This search goes through 13 crystals that contain sulfur to find one with a band gap of 1.318 eV within 0.100 eV. The calculations use r2SCANh in VASP 6.6.1, one crystal at a time. These calculations start from structures that had previously been relaxed with PBEsol. The mean atomic mass of each candidate is already known and is listed in the following table.

```json
[
  {"candidate": "CdS (rock salt)", "mean atomic mass (u)": 72},
  {"candidate": "MgZn2Se2S (Cmc2_1)", "mean atomic mass (u)": 58},
  {"candidate": "LiAlS2 (R3m)", "mean atomic mass (u)": 25},
  {"candidate": "Cd5TeSe2S2 (I-4m2)", "mean atomic mass (u)": 91},
  {"candidate": "Zn4SeS3 (P-43m)", "mean atomic mass (u)": 55},
  {"candidate": "Au2BiS3 (P2_1/c)", "mean atomic mass (u)": 117},
  {"candidate": "LiScTeS (Pmm2)", "mean atomic mass (u)": 53},
  {"candidate": "GaCuSeS (Cc)", "mean atomic mass (u)": 61},
  {"candidate": "CdS (wurtzite)", "mean atomic mass (u)": 72},
  {"candidate": "Ga2Cd2BiSbS8 (C2)", "mean atomic mass (u)": 68},
  {"candidate": "GeSnSeS3 (P1)", "mean atomic mass (u)": 61},
  {"candidate": "Ta2SO4 (C2/m)", "mean atomic mass (u)": 65},
  {"candidate": "PbS (NiAs type)", "mean atomic mass (u)": 120}
]
```

Earlier results for crystals that contain sulfur show that those with a higher mean atomic mass mostly have a smaller band gap. This guides the choice of the next candidate.

1. The first candidate is GaCuSeS, and its band gap comes out as 1.622 eV.
2. That is above the target, so we choose Ga2Cd2BiSbS8, whose mean atomic mass of 68 u is higher. It gives 1.544 eV.
3. A straight line through the last two results places the target at a mean atomic mass of about 88 u. The closest remaining candidate is Cd5TeSe2S2 (91 u), which gives 1.486 eV.
4. The result lies above the target. We therefore move to a higher mean atomic mass and calculate Au2BiS3 (117 u), which yields 1.312 eV.

This is the crystal that was looked for, so the search ends here.